At which pressure does the mean nearest-neighbour distance of Li4MgZnSiGeO8 (Pm) come to 1.785 Å, within 0.001 Å? Calculations with PBEsol in the unnamed plane-wave code are used to answer this. Calculations are available only at the following settings: 0, 1.5, 3, 4.5 and 6 GPa.

At 0 GPa, the first run yields 1.796 Å. Because pressure usually brings the atoms closer together, a value that is too high points the search towards 3 GPa, where the result is 1.784 Å.

The result agrees with the target of 1.785 Å within the tolerance, so the search stops here. An interpolation between the runs places exactly 1.785 Å at about 2.75 GPa.